## Finding the strain along [100] under uniaxial stress that gives ScAl3Ga4N8 (Pm) the minimum direct gap we want

To find the strain along [100] under uniaxial stress at which the minimum direct gap of ScAl3Ga4N8 (Pm) comes to 2.844 eV (within 0.006 eV), I did a series of LDA calculations with SIESTA 5.4.2. The crystal structures were relaxed with r2SCAN before these calculations. Runs are possible at -3, -2, -1 and 0 % and at no setting in between.

Starting at -1 %, the calculation gave 2.828 eV. The value was below the target, so I added a run at 0 % to see the direction. That gave 2.857 eV. Neither of the adjacent settings -1 % and 0 % gets within the tolerance, although 2.844 eV lies between what they give. The best of them is 0 %, with 2.857 eV. By linear interpolation the target would be reached at about -0.4 %, which is not one of the available settings.